### Solution: tuning the in-plane stress of VBO3 (R-3c) through the biaxial strain in the (0001) plane

Here I determine the biaxial strain in the (0001) plane at which VBO3 (R-3c) reaches an in-plane stress of 3.9 GPa, within 0.4 GPa, by calculation with PBEsol in SIESTA 5.4.2. The settings available to me are -1, -0.5, +0.5 and +1 %, and nothing in between.

My first calculation is at -1 %, and the result is -4.2 GPa. The result is too low. I know that more stretching needs more tensile stress, so the next setting is +0.5 %. It gives 2.0 GPa.

From the last two points, a straight line gives roughly +0.96 %. The closest setting I can use is +1 %, and it gives 4.1 GPa. The result lies within the tolerance, and I end the search.